For 8 crystals of three elements, the minimum direct gap is calculated successively with LDA in VASP until one is found with a value of 2.7 eV, within 0.1 eV. The calculations rest on crystal structures obtained beforehand by relaxation with PBEsol. Each candidate's mean atomic mass has been determined previously and is shown below.

```
candidate         mean atomic mass (u)
Si2Ge3Sn (Imm2)                     65
AlPS4 (I-4)                         31
Bi2SeO2 (I4/mmm)                   106
ZrTiO4 (Pnc2)                       34
NaTaO3 (R3c)                        50
ScAlN2 (P3m1)                       25
Hf3SnS8 (I-42m)                     76
Ba3Y2O6 (I4/mmm)                    62
```

For crystals of three elements, the minimum direct gap has been found in most cases to decrease as the mean atomic mass increases, which informs the selection of the next candidate.

The initial candidate, Ba3Y2O6, gives a value of 2.5 eV. The value lies below the target. The next candidate is therefore NaTaO3, with a lower mean atomic mass of 50 u, and its calculation yields 2.7 eV. With this value the search is complete, as this crystal meets the requirement.